The question addressed here is at which share of Mg replaced by Zn the lattice parameter a of MgO (rock salt) comes to 4.2584 Å, allowing a deviation of 0.0020 Å. Calculations with PBEsol, run in the unnamed code, are used to answer it. Calculations in this data set can be run only at 0, 25, 50, 75 and 100 %, and no intermediate settings are available.

A first calculation at 100 % returns 4.2650 Å. The search began at one end of the settings, where the result turned out too high. Only one direction was left open after that, and the following run, at 50 %, gave 4.2419 Å.

A linear estimate from the last two runs places the target near 86 %, so the next run is made at the nearest available setting, 75 %. It yields 4.2540 Å. Although the target of 4.2584 Å lies between the results of 75 % and 100 %, which are neighbours among the available settings, neither result is within the tolerance, so no setting was found. Of the two, 75 % is closer, at 4.2540 Å, and a straight line through both results reaches the target near 85 %.